The search covers 11 crystals that contain carbon, of which one with a formation energy of −1.48 eV/atom, to within 0.05 eV/atom, is required. Each candidate is calculated individually with PET-OMat-S in UPET.

Earlier calculations provide the mean nearest-neighbour distance for every candidate, as given in the following table.

```
candidate      structure  mean nearest-neighbour distance (Å)
ZrMo2CN2            Imm2                                2.143
TiAlC2              R-3m                                2.154
HfTiC               Cmmm                                2.187
Hf2CN                 Cm                                2.278
ZrHf2TiC2N2         P3m1                                2.255
CrW3CN3               Pm                                2.131
Nb2Si2Ge3C          Amm2                                2.190
Nb4C3N2             C2/m                                2.103
CrMoC2            P4/mmm                                2.117
Ta2MoCN2           P-6m2                                2.205
ZrC          zinc blende                                2.205
```

Earlier results for crystals that contain carbon show that those with a larger mean nearest-neighbour distance mostly have a lower formation energy, and this guides the choice of candidates.

The search begins with CrMoC2, whose formation energy is calculated to be 0.13 eV/atom.

Being too high, this value points to a crystal with a larger mean nearest-neighbour distance. Hf2CN, with 2.278 Å, is calculated next and gives −1.47 eV/atom.

This crystal is therefore the one sought, and the search ends.